Goal of this search: a minimum optical phonon frequency of 175 cm⁻¹ for ZrN (NiAs type), with a tolerance of 1 cm⁻¹. The setting varied is biaxial strain in the (0001) plane. Calculations use PBEsol in VASP. The choice of settings is fixed. Calculations can be done at -1.6, -0.8, 0, +0.8 and +1.6 %, and at no other values.

The first run, at 0 %, gives 180 cm⁻¹. Too high, then. With one run, the direction is not yet clear. We try -0.8 % next and get 184 cm⁻¹. Next comes a linear estimate. The last two runs point to about +1.00 %. At +0.8 %, the closest setting, the result is 175 cm⁻¹. The result matches 175 cm⁻¹ within the tolerance. We stop here.